The task was to find a crystal with a density of 12.385 g/cm³, within 0.300 g/cm³, among 9 crystals that contain niobium. Calculations used revPBE in SIESTA, one crystal after another. For each candidate, the mean atomic mass was known in advance. The table gives it.

| candidate | structure | mean atomic mass (u) |
|---|---|---|
| Na2TaNbO6 | P4/mmm | 42 |
| TaNbSb2 | Imm2 | 129 |
| NbN | rock salt | 53 |
| Ba2NbRuO6 | Fm-3m | 56 |
| Ta2NbN3 | R32 | 83 |
| KNbO3 | Amm2 | 36 |
| Nb5C2N3 | C2/m | 53 |
| TaNb | Cmmm | 137 |
| ZrTaNb2N4 | R3m | 64 |

For crystals that contain niobium, earlier data linked mean atomic mass and density. A higher mean atomic mass mostly came with a higher density. That guided which candidate we tried.

1. First came TaNbSb2. Its density was 9.777 g/cm³.
2. The result was below the target. We chose TaNb, whose mean atomic mass was higher at 137 u. It gave 12.293 g/cm³.

That was within the tolerance, so this crystal was the one sought. No more crystals were tried.